The question here is which of 12 films with (110) faces has a work function of 4.114 eV, within 0.060 eV. We calculate the work function for one candidate at a time, using r2SCAN in GPAW.

We start from results that are already available. Earlier calculations give the following values of mean nearest-neighbour distance for the candidates.

```json
[
  {"candidate": "Ta(110)", "crystal structure": "bcc", "film": "7.0 Å", "mean nearest-neighbour distance (Å)": 2.8007},
  {"candidate": "Ti2Rh2BiAs(110)", "crystal structure": "–", "film": "8 Å, Bi at the surface", "mean nearest-neighbour distance (Å)": 2.5116},
  {"candidate": "Ti2AlCu(110)", "crystal structure": "Pmmm", "film": "4.6 Å", "mean nearest-neighbour distance (Å)": 2.5781},
  {"candidate": "ZnRu2Ge(110)", "crystal structure": "P4/mmm", "film": "8.4 Å", "mean nearest-neighbour distance (Å)": 2.5436},
  {"candidate": "AlCuRu(110)", "crystal structure": "half-Heusler", "film": "4.0 Å", "mean nearest-neighbour distance (Å)": 2.4264},
  {"candidate": "Li(110)", "crystal structure": "bcc", "film": "12.1 Å", "mean nearest-neighbour distance (Å)": 2.9491},
  {"candidate": "NaBi(110)", "crystal structure": "P4/mmm", "film": "14.4 Å", "mean nearest-neighbour distance (Å)": 3.2741},
  {"candidate": "CdAg(110)", "crystal structure": "CsCl type", "film": "4.7 Å", "mean nearest-neighbour distance (Å)": 2.8951},
  {"candidate": "CdO(110)", "crystal structure": "rock salt", "film": "6.6 Å", "mean nearest-neighbour distance (Å)": 2.2470},
  {"candidate": "TaVRu2(110)", "crystal structure": "P4/mmm", "film": "6.2 Å", "mean nearest-neighbour distance (Å)": 2.5818},
  {"candidate": "RuGe(110)", "crystal structure": "CsCl type", "film": "8.5 Å", "mean nearest-neighbour distance (Å)": 2.5575},
  {"candidate": "Si2GeC(110)", "crystal structure": "I-42d", "film": "7.0 Å", "mean nearest-neighbour distance (Å)": 1.9834}
]
```

In films with (110) faces, as earlier results show, the work function mostly decreases as the mean nearest-neighbour distance becomes larger. This served as our guide in the search. For ZnRu2Ge(110), the first candidate, the calculated work function is 4.690 eV. Too high, so we move to a larger mean nearest-neighbour distance. The candidate CdAg(110) has 2.8951 Å and gives 4.113 eV. That matches the target of 4.114 eV, and the search stops after two runs.